Crystals of space group Cm selected by their mean nearest-neighbour distance

The aim is to find, among 15 crystals of space group Cm, a crystal with a mean nearest-neighbour distance of 2.521 Å, allowing 0.030 Å. Calculations with CHGNet 0.3.0 in the chgnet package are done for one candidate after another.

Each candidate's mean atomic mass, known beforehand, appears in the table below.

```
candidate    mean atomic mass (u)
Nb2VN3                      46.46
CdCo2O3                     46.38
ZnFeSeS                     58.06
ZnCdO2                      52.45
AlIn3As2P2                  72.90
TaNb3AsP3                   78.44
AlBN2                       16.45
ZnCoO2                      39.08
Ga3InO6                     42.00
Al7GaN8                     23.17
ScGaO3                      32.54
Si3Ge2                      45.90
SiGeN2O                     28.95
Mg2CdO3                     34.84
Y4Sc2GaInN8                 46.38
```

Earlier results for crystals of space group Cm show that those with a higher mean atomic mass mostly have a larger mean nearest-neighbour distance. This trend guides the choice among the candidates.

Starting with SiGeN2O, we obtain a mean nearest-neighbour distance of 1.721 Å.

Being below the target, this result leads us to TaNb3AsP3, which has a higher mean atomic mass of 78.44 u. The calculation returns 2.552 Å.

A straight line through the last two results puts the target at a mean atomic mass of about 76.59 u. Among the remaining candidates, AlIn3As2P2 comes nearest, at 72.90 u, and it gives 2.505 Å.

The value for AlIn3As2P2, 2.505 Å, lies close enough to 2.521 Å, which concludes the search after three runs.